# Searching among crystals that contain oxygen for a given minimum direct gap

The question is which of 13 crystals that contain oxygen reaches a minimum direct gap of 6.2 eV, within 0.2 eV. We answer it by calculating one candidate after the other with PBE+D3(BJ) in Quantum ESPRESSO. Before these calculations, the structures were relaxed with a different method, PBEsol.

For every candidate the mean atomic mass is known beforehand, and we list it below.

| candidate | mean atomic mass (u) |
|---|---|
| BaSrO4 (Pmn2_1) | 48.16 |
| MgZn2O3 (P3m1) | 33.84 |
| MgZn2O3 (I-4m2) | 33.84 |
| SiGeO4 (P-42_1m) | 27.45 |
| SiO2 (I4_1/amd) | 20.03 |
| SiO2 (P6_3/mmc) | 20.03 |
| ZnO (P4_2/mnm) | 40.69 |
| KNaH2O2 (Pm) | 16.02 |
| Zn3SnO4 (Imm2) | 47.36 |
| SrCa3O4 (R-3m) | 33.98 |
| CuAsC2O6 (R-3) | 25.85 |
| Al2O3 (R-3c) | 20.39 |
| SiO2 (Cc) | 20.03 |

Among crystals that contain oxygen, a higher mean atomic mass has mostly gone together with a smaller minimum direct gap in earlier results, and this guides our choice.

The search opens with SiO2 (I4_1/amd). Its minimum direct gap is 6.8 eV.

This is too high, so we turn to a crystal with a higher mean atomic mass: CuAsC2O6, whose mean atomic mass is 25.85 u. It gives 1.0 eV.

Joining the last two results by a straight line, we expect the target at a mean atomic mass near 20.63 u. The closest remaining candidate is Al2O3 (20.39 u), which gives 6.1 eV.

This value is within the tolerance, so this crystal is the one we wanted.